**Screening crystals of space group Pmmm by Young's modulus**

We search 14 crystals of space group Pmmm for a Young's modulus of 344.9 GPa, within 10.0 GPa, using PET-MAD-S 1.6 calculations in UPET 0.3.1, one candidate after another. Earlier calculations give the mean nearest-neighbour distance of each candidate, listed in the table below.

```
candidate    mean nearest-neighbour distance (Å)
TiNbSi2                                   2.5902
ZnGaCuSb2                                 2.6797
CsSnI2Br                                  3.2584
Ta5NbC6                                   2.2250
RbPbIBrCl                                 3.1666
TiNbV2Si4                                 2.5117
Zn2PdPt                                   2.6468
Ta3MoC4                                   2.2045
Cd2Sn2Te3S                                2.9632
Ca3La3Sn2                                 3.5106
HfTaSi2                                   2.6308
Hg3SnTe2Se2                               2.9646
Ti2AlGa                                   2.7836
TiTaW2                                    2.7678
```

Earlier results for crystals of space group Pmmm show that those with a larger mean nearest-neighbour distance mostly have a lower Young's modulus, and this guides the choice.

As a first candidate, Cd2Sn2Te3S gives 65.9 GPa. Since the result is too low, we pick a crystal with a smaller mean nearest-neighbour distance, namely Ta3MoC4 (2.2045 Å), and get 349.9 GPa. The result for Ta3MoC4 is 349.9 GPa, which meets the target. That makes two runs in all.